The band gap of SiGeSn2O8 (Cmm2) as the biaxial strain in the (010) plane is varied

Using CP2K and PBE, we look for the biaxial strain in the (010) plane at which the calculated band gap of SiGeSn2O8 (Cmm2) equals 1.55 eV, allowing a deviation of 0.03 eV. The crystal structures used here had been relaxed beforehand with PBEsol. The set of possible settings is fixed: runs can be made at -3.6, -2.4, -1.2 and 0 %, but not at any other value.

As a starting point we take 0 %, and the result is 1.32 eV. Run one took an extreme setting and fell short. Settings on one side are all that is left. Trying -1.2 % gives 1.56 eV.

Since the value now falls within the tolerance, no further runs are needed, and the search finishes after two runs. Interpolated between the runs, the setting for exactly 1.55 eV comes out at around -1.15 %.